### A search over thickness of a film with (110) faces for a target minimum direct gap of YScN2 (P4/mmm)

At which thickness of a film with (110) faces does YScN2 (P4/mmm) have a minimum direct gap of 1.401 eV, within 0.020 eV? We answer this question with HSE06 calculations in VASP. The crystal structures come from an earlier relaxation with PBEsol. Our runs are limited to the settings 4.7, 7, 9.4 and 11.7 Å.

We start at 9.4 Å and obtain 1.065 eV. The value lies below the target. Since a single run does not tell us the direction, we try 7 Å next and obtain 1.101 eV. We keep the direction of the last step and go further, to 4.7 Å, where we get 1.409 eV. We reach the target at 4.7 Å, with a result of 1.409 eV, after three runs.

To keep track of the steps, the table below sets out every run in the order in which it happens.

\begin{tabular}{lr}
\hline
thickness (Å) & minimum direct gap (eV) \\
\hline
9.4 & 1.065 \\
7 & 1.101 \\
4.7 & 1.409 \\
\hline
\end{tabular}